### A wanted maximum zone-centre phonon frequency without LO shift among crystals of space group R-3m

Among 9 crystals of space group R-3m, the one with a maximum zone-centre phonon frequency without LO shift of 314.93 cm⁻¹, within 20.00 cm⁻¹, is sought. The maximum zone-centre phonon frequency without LO shift is calculated for one candidate at a time, with PET-OMat-S in UPET 0.3.1.

The volume per atom of each candidate is known from earlier calculations. The values are listed below.

| candidate | volume per atom (Å³) |
|---|---|
| B6P | 8.764 |
| Al2Cu3Ru3 | 13.119 |
| Hf5CN4 | 11.845 |
| YSc2Ga2N5 | 11.452 |
| TiSn3S8 | 23.411 |
| AlCo4Ni2Pt | 11.797 |
| MgCoO2 | 9.682 |
| Ca3Mn2O8 | 12.849 |
| YOF | 13.374 |

Earlier results for crystals of space group R-3m show that those with a larger volume per atom mostly have a lower maximum zone-centre phonon frequency without LO shift. This is used to guide the choice. The first candidate is AlCo4Ni2Pt. Its maximum zone-centre phonon frequency without LO shift comes out as 388.66 cm⁻¹. The value is too high. The next candidate, Ca3Mn2O8, has a larger volume per atom (12.849 Å³). For it, 871.03 cm⁻¹ is obtained. The result for Ca3Mn2O8 does not follow the rule of thumb. It is further from the target. More than the volume per atom must matter. The search continues. Being too high, this points towards a larger volume per atom. The candidate TiSn3S8, with a volume per atom of 23.411 Å³, gives 316.99 cm⁻¹. With this crystal, the search is complete after three runs.